Using VASP 6.6.1 with B3LYP, the band gap was computed candidate by candidate to find which of 8 crystals of space group R-3 comes to 4.061 eV within 0.100 eV. For every crystal, the structure entering these calculations had first been relaxed with r2SCAN. Already available for all candidates is the mean atomic mass, as listed here.

```
candidate,mean atomic mass (u)
NaSbO3,39
KSbO3,42
CaMnC2O6,22
TlSbO3,75
LiMnF3,24
CaMgC2O6,18
AgSbO3,56
CaZnC2O6,23
```

Earlier results for crystals of space group R-3 show that those with a higher mean atomic mass mostly have a smaller band gap. This trend guided the choice of candidates.

The first candidate is CaMgC2O6, with a calculated band gap of 7.418 eV.

As the value is above the target, AgSbO3 is chosen next for its higher mean atomic mass of 56 u, and it gives 2.053 eV.

A linear estimate from the last two results places the target near a mean atomic mass of 42 u, so KSbO3, at 42 u the closest among those left, is calculated next. It yields 4.863 eV.

No crystal meeting the criterion was found. Taken together, the computed results and the search rule place the required mean atomic mass between 42 u and 56 u, and none of the candidates not yet computed lies in this window. The nearest value obtained was 4.863 eV, for KSbO3.